This search looks for the biaxial strain in the (001) plane that brings the volume per atom of Li4Nb4SO7 (Cm) to 11.003 Å³ within 0.020 Å³. All runs use CHGNet 0.3.0 in the chgnet package. For now, the runs are limited to the settings 0, +0.75, +1.5 and +2.25 %.

The first run, at 0 %, gives 10.907 Å³.

At present the value is too low. Physics tells us that stretching a crystal usually gives it more volume, so +0.75 % comes next. Its result is 11.015 Å³.

Here the result falls within the tolerance around the target 11.003 Å³, and the search ends.

By interpolation, the value would be exactly 11.003 Å³ at about +0.667 %.